The aim is to find the strain along [010] under uniaxial stress at which the maximum zone-centre phonon frequency without LO shift of Al3AsPN (Imm2) reaches 534.8 cm⁻¹, within 0.5 cm⁻¹. This is determined by calculations with r2SCAN in VASP. The set of admissible settings is restricted to -1, -0.5, 0, +0.5 and +1 %.

Starting at +1 %, the value obtained is 530.4 cm⁻¹. At the extreme setting used first, the computed value is too low. The remaining settings lie on a single side, and +0.5 % is taken next. It gives 532.6 cm⁻¹. A linear estimate based on the last two results places the target near 0.00 %. The run is made at the closest available setting, 0 %, and yields 534.9 cm⁻¹. The deviation from 534.8 cm⁻¹ is within the tolerance. The search is therefore complete after three runs.